A series of PET-OMAD-S calculations with UPET 0.3.1 was used to identify the pressure at which the lattice parameter b of CaZrPd2Pb (Cmmm) comes to 11.06 Å, within 0.01 Å. Calculations are available only at the following settings: 0, 1, 2 and 3 GPa.

The first run, at 3 GPa, gives 10.90 Å. Because pressure usually shortens the lattice parameters, a value that is too low indicates on which side the target lies. The next run was therefore made at 1 GPa and yielded 11.00 Å. A linear estimate from the last two results places the target near -0.2 GPa. At the closest available setting, 0 GPa, we obtain 11.05 Å. With the target of 11.06 Å reproduced within the tolerance, the search is complete.